A crystal with a given lattice parameter a among crystals with the rock-salt structure

Goal: a lattice parameter a of 5.5653 Å, within 0.1000 Å, among 13 crystals with the rock-salt structure. Candidates are calculated singly with optB88-vdW in SIESTA.

The following table gives the known mean atomic mass for every candidate.

| candidate | mean atomic mass (u) |
|---|---|
| YSe | 83.9 |
| KI | 83.0 |
| KS | 35.6 |
| NbC | 52.5 |
| ScS | 38.5 |
| InN | 64.4 |
| NaBr | 51.4 |
| TiN | 30.9 |
| BN | 12.4 |
| CdS | 72.2 |
| MnO | 35.5 |
| CaO | 28.0 |
| BaSe | 108.2 |

Guide for the search: in earlier results for crystals with the rock-salt structure, a higher mean atomic mass mostly came with a larger lattice parameter a.

1. The calculation for MnO, the first candidate, gives 4.4288 Å.
2. The result is too low. With a higher mean atomic mass of 64.4 u, InN is next and gives 4.7394 Å.
3. This is too low, so the next candidate has a higher mean atomic mass: YSe, at 83.9 u. It gives 5.7788 Å.
4. Joining the last two results by a straight line gives a mean atomic mass of about 79.9 u. Among those left, KI, at 83.0 u, is nearest. Its result is 6.9786 Å.
5. The result for KI moved away from the target, against the rule of thumb. So the mean atomic mass is not all that counts, and the search goes on. Since the result is too high, I moved to CdS, whose mean atomic mass is lower at 72.2 u, and this gives 5.5091 Å.

The match is within the tolerance, so the search over crystals is complete.